### Exercise: choosing among films that contain selenium by electron affinity

Which of these 13 films that contain selenium reaches an electron affinity of 3.641 eV, within 0.070 eV? Candidates are calculated singly with r2SCAN+D3(BJ)-ATM in the unnamed code.

Below, band gap for each candidate, taken from earlier calculations.

```
candidate             crystal structure                     film  band gap (eV)
Nb2Se3(010)                      P2_1/m                    5.2 Å            0.4
Sr3Ca3Ti6Se4O14(100)                  –   8 Å, Se at the surface            1.2
RuPSe(010)                       P2_1/c                    5.9 Å            0.4
Bi2SeO6(110)                       Ccce                    5.3 Å            3.5
Rb2Se(110)                 antifluorite                   11.5 Å            2.0
CuBSe2(110)                       I-42d                    3.7 Å            2.2
SrAlGaSe4(100)                   P4/nbm                   11.5 Å            2.6
In2AgAsSe2(100)                   I-4m2                    4.3 Å            0.6
AlCuSe2(110)                      I-42d                    4.0 Å            2.9
Na2Nb2SeO5(10-11)                     –   9 Å, Se at the surface            2.8
Zr5Si5Se4O16(001)                     –  13 Å, Se at the surface            0.7
InAgSe2(110)                      I-42d                    8.6 Å            1.5
ZnHg2Te2Se(010)                       –  13 Å, Se at the surface            0.7
```

Guide: in earlier results for films that contain selenium, the electron affinity is mostly smaller where the band gap is larger. Calculating InAgSe2(110) first yields an electron affinity of 4.435 eV. This is too high, so a crystal with a larger band gap comes next: CuBSe2(110), with a band gap of 2.2 eV. It gives 3.660 eV. Its value matches 3.641 eV within the tolerance, so this is the crystal looked for.